At which pressure does the lattice parameter c of SiGe (Cm) reach 6.5656 Å, within 0.0030 Å? Calculations with GFN1-xTB in tblite answer this. Runs are possible only at 0, 1, 2 and 3 GPa.

A first calculation at 0 GPa yields 6.6136 Å. So far the value is too high. It is known that pressure usually shortens the lattice parameters. This points to 2 GPa as the next setting. The result is 6.5660 Å. This is within the tolerance. The search ends.